Calculations with PET-MAD-S 1.6, run in UPET, are used here to find the biaxial strain in the (100) plane that brings the maximum zone-centre phonon frequency without LO shift of NiSi (Pmmn) to 399.8 cm⁻¹ within 3.0 cm⁻¹. Here the choice is restricted: a run can be set up at -2.4, -1.2, 0, +1.2 and +2.4 %, but nowhere else.

To begin with, a calculation at −2.4 % yields 464.4 cm⁻¹. With the first run at a limit of the range and its value too high, the remaining candidates all lie on one side. Trying 0 % next gives 425.3 cm⁻¹. A linear estimate puts the target at about +1.6 %. With +1.2 % as the closest available setting, the calculation returns 406.4 cm⁻¹. Heading the right way but not yet there, the next calculation goes on to +2.4 %. It returns 389.4 cm⁻¹. The two neighbouring settings +1.2 % and +2.4 % straddle the target of 399.8 cm⁻¹, but neither result is close enough to count. The smaller miss belongs to +1.2 %, with 406.4 cm⁻¹. Joining the two results with a straight line puts the target at about +1.7 %.